# Finding the biaxial strain in the plane normal to [001] that gives CoSn (P6/mmm) a target volume per atom

The question is at which biaxial strain in the plane normal to [001] the volume per atom of CoSn (P6/mmm) reaches 15.57 Å³, within 0.05 Å³. I answered it with PBEsol calculations in the unnamed code. The settings available are -3.61, 0, +0.28 and +0.43 %. No other values can be run.

Starting at 0 %, the run gives 16.40 Å³.

The value so far is too high. Since stretching a crystal usually gives it more volume, the next setting to try is -3.61 %, and that gives 15.54 Å³. That is within the tolerance, so the search stops here.